### Search among crystals that contain cadmium for a given band gap

The aim was to find which of 11 crystals that contain cadmium had a band gap of 0.73 eV, within 0.05 eV. The band gap was calculated with PBEsol in FLEUR, one candidate at a time. The crystal structures had been relaxed beforehand with LDA. For all candidates, the mean atomic mass had been known in advance:

| candidate | mean atomic mass (u) |
|---|---|
| ZnCdTe2 (P-4m2) | 108 |
| RbLuCd6 (C2/m) | 117 |
| Mg4CdHgO6 (P2/m) | 42 |
| ZnCd3Pt3Sn (Pmm2) | 138 |
| HgCdSe2 (P-4m2) | 118 |
| CdNi (WC type) | 86 |
| ZnCd3Te4 (P-43m) | 114 |
| Mg2ZnCdO4 (P3m1) | 36 |
| Cd2SeS (P4/mmm) | 84 |
| CdS (wurtzite) | 72 |
| CdPbSe2 (R3m) | 119 |

Among crystals that contain cadmium, a higher mean atomic mass had mostly gone with a smaller band gap in earlier results, and the candidates were chosen accordingly.

Calculation began with CdNi, whose band gap came out at 0.00 eV.

The result fell short of the target, and Mg4CdHgO6, whose mean atomic mass was 42 u, was chosen for its lower mean atomic mass. It gave 1.24 eV.

A straight line through the last two results put the target at a mean atomic mass of about 60 u. Of the remaining candidates, CdS (72 u) came nearest and gave 1.15 eV.

The result exceeded the target, and Cd2SeS, whose mean atomic mass was 84 u, was chosen for its higher mean atomic mass. It gave 0.00 eV.

The search was stopped at this point. Judged by the results and by the rule behind the search, the crystal sought should have had a mean atomic mass from 72 u to 84 u. None of the untried candidates lay within these bounds. The closest value recorded, 1.15 eV, belonged to CdS.